GeSe4C (C2/m): which pressure gives a lattice parameter b of 6.2011 Å, to within 0.0100 Å? Calculations with PBEsol in the unnamed plane-wave code should answer this. We are restricted to 0, 1.5, 3 and 6 GPa. Any other setting cannot be run.

At 3 GPa the result is 6.1451 Å.

1.5 GPa next, because the value is too low and pressure usually shortens the lattice parameters. Result: 6.2030 Å. Inside the tolerance, so search finished. Total: two runs.